Which of 9 films that contain bismuth has a minimum direct gap of 0.8 eV, within 0.1 eV, is determined with PBEsol in GPAW, the minimum direct gap being calculated for one candidate at a time. For each candidate, the mean nearest-neighbour distance from earlier calculations is shown in the table.

```
candidate       crystal structure                    film  mean nearest-neighbour distance (Å)
Sr4BiSb(100)                 I4mm                   5.0 Å                                 3.28
InBiS3(010)                P2_1/m                   7.7 Å                                 2.50
Bi2TeO2(101)                    –  8 Å, Bi at the surface                                 2.35
Bi4Te3S3(010)                  Cm                   4.2 Å                                 2.66
BaNaBi(10-10)               P-62m                  14.8 Å                                 3.33
CsBiF6(11-20)                   –   8 Å, F at the surface                                 2.14
KBiS2(11-20)                 R-3m                   6.1 Å                                 2.84
Ga2BiSb(110)                    –  9 Å, Sb at the surface                                 2.68
BiSbTe2Se(010)                 Cm                   4.3 Å                                 2.71
```

The choice is guided by earlier results for films that contain bismuth, in which those with a larger mean nearest-neighbour distance mostly have a smaller minimum direct gap.

A minimum direct gap of 1.9 eV is obtained for the first candidate, InBiS3(010). This is too high, so a crystal with a larger mean nearest-neighbour distance is taken next: KBiS2(11-20), with 2.84 Å. It gives 0.8 eV. The target value of 0.8 eV is reached with this crystal, after two runs in total.